**A numerical search through crystals that contain tin for a wanted formation energy**

I want to find, among 13 crystals that contain tin, one with a formation energy of -2.51 eV/atom, within 0.10 eV/atom. I compute the candidates one after another with LDA in SIESTA 5.4.2.

The candidates and their known mean atomic masses:

```
candidate     structure  mean atomic mass (u)
Au3Sn             P-6m2                177.41
GeSnSe2S2          P3m1                 68.90
Nb3Ge2SnC2         P3m1                 70.84
Cd4SnTe4Se          R3m                115.77
Zn2SnSe3           Immm                 81.06
CaSnO3              R3m                 41.36
SnSb2Te2Se2         R3m                110.77
Sn2Pb2P2BrCl       P2/m                103.64
GeSnTeS            Amm2                 87.75
Ba2GeSnO6        P4/mmm                 56.20
SiSnCO6              P2                 28.31
Si3Ge3Sn2           R3m                 67.45
PtSnS4             P2/m                 73.67
```

Among crystals that contain tin, a higher mean atomic mass has mostly gone with a higher formation energy in earlier results. I let this guide my choice.

1. I start with PtSnS4. Its formation energy comes out as -0.58 eV/atom.
2. With the result above the target, I go to a lower mean atomic mass and calculate CaSnO3 (41.36 u). It gives -2.42 eV/atom.

With this crystal the target is met, and I end the search after two runs.